## Search over strain along [100] under uniaxial stress for a target volume per atom of MgBiSbSe4 (C2/m)

At which strain along [100] under uniaxial stress does the volume per atom of MgBiSbSe4 (C2/m) reach 28.367 Å³, within 0.020 Å³? This is determined by calculations with PBE in VASP. Only the settings -1, 0, +1 and +2 % are available for calculation.

Starting at 0 %, a value of 28.233 Å³ is found. The value so far is too low. Since stretching a crystal usually gives it more volume, the next setting was taken on the side this indicates: +2 %, which gave 28.494 Å³. The last two runs, joined by a straight line, put the target near +1.0 %. At +1 %, the nearest available setting, 28.359 Å³ is obtained. This is within the tolerance, and the search ends.